At which biaxial strain in the (100) plane does the density of Hf2SiSnO8 (I-4m2) reach 7.175 g/cm³, within 0.030 g/cm³? Calculations with r2SCAN+D3(BJ)-ATM in the unnamed code answer this question. Runs are restricted to 0, +1.5, +3 and +4.5 %, and no intermediate settings can be computed.

The search begins at 0 %, which gives 7.354 g/cm³. Because stretching a crystal usually lowers its density, a value that is too high calls for a move toward +1.5 %. The run there gives 7.231 g/cm³. The last step went the right way but not far enough, so the next run is at +3 %, further on. It gives 7.097 g/cm³. Here no available setting meets the tolerance. The target of 7.175 g/cm³ falls between the results for the adjacent settings +1.5 % and +3 %. The closest result is 7.231 g/cm³, from +1.5 %. On a straight line between the two, the target would lie at about +2.1 %.